Which value of the share of O replaced by Cl gives RuO2 (rutile) the required distance to the site's neighbours

The task: find the share of O replaced by Cl at which RuO2 (rutile) has a distance to the site's neighbours of 1.9631 Å, give or take 0.0200 Å. Each trial is a PBEsol calculation run in VASP. The available settings are limited to 0, 6.25, 12.5 and 25 %.

Run one is at 6.25 % and yields 2.2007 Å. The value is above the target, but a single run does not show the direction. A second run at 25 % gives 2.3470 Å. We went the wrong way. Switching to 0 %, on the opposite side, gives 1.9599 Å. This meets the target of 1.9631 Å within the tolerance, which took three runs in all. Interpolated between the calculated points, the exact value of 1.9631 Å falls near 0.08 %.